We have 12 crystals that contain niobium. We look for one with a longitudinal speed of sound of 7.50 km/s, within 0.08 km/s. Each candidate is calculated separately with PET-OMat-S, using UPET 0.3.1. From earlier calculations, each candidate has a known volume per atom. The table gives them.

```
candidate,structure,volume per atom (Å³)
HfNb3N4,C2/m,11.108
TaNb5As6,Amm2,17.799
NbMoAs4,P2/m,17.865
NbRuO4,Cmmm,11.545
Ta5Nb5Ge6,Cm,16.935
NbMnB2,Amm2,10.130
Nb3CrC2,Cm,13.264
Ta3NbC4,P4/mmm,11.277
HfNbSi,Ima2,17.485
NbCo2Ru,P4/mmm,13.047
Nb3AsP2,Imm2,16.733
NbFeSb,half-Heusler,17.654
```

What do earlier results tell us? For crystals that contain niobium, the longitudinal speed of sound is mostly lower when the volume per atom is larger. We pick candidates with this in mind. The first candidate is NbMnB2. Its longitudinal speed of sound comes out as 8.11 km/s. We are too high. A crystal with a larger volume per atom should help. NbCo2Ru has 13.047 Å³ and gives 6.16 km/s. Draw a straight line through the last two points. It meets the target near a volume per atom of 11.042 Å³. The closest remaining candidate is HfNb3N4 (11.108 Å³). The result is 7.33 km/s. Summary of the search. Lower bound on the volume per atom: 10.130 Å³. Upper bound: 11.108 Å³. Both bounds follow from the results so far and the search rule. Untried candidates in this range: none. Closest result: HfNb3N4, with 7.33 km/s.